**Finding the biaxial strain in the (0001) plane that gives Mg4Zn3O7 (R3m) a chosen mean nearest-neighbour distance**

Our question is at what biaxial strain in the (0001) plane the mean nearest-neighbour distance of Mg4Zn3O7 (R3m) reaches 2.120 Å, allowing a tolerance of 0.001 Å. To answer it, we run calculations with PET-OMat-S+D3(BJ) in UPET 0.3.1. Only -0.5, 0, +0.5 and +1 % are available as settings for the runs, and any answer must be chosen from among them.

To get started, we calculate at 0 % and obtain 2.117 Å. Because the current value is too low, we need to push it the other way. Here a basic physical fact helps: stretching a crystal usually moves its atoms apart. Following it, we choose +1 % and obtain 2.127 Å. Using a straight line through the last two points, we estimate that the target lies at about +0.30 %. The run at +0.5 %, the nearest available setting, yields 2.122 Å. Since 0 % and +0.5 % are neighbours and the target 2.120 Å lies between their results, there is nothing left to try, and neither result is close enough. The best we can offer is +0.5 %, with 2.122 Å. A straight line through the two results reaches the target at roughly +0.30 %.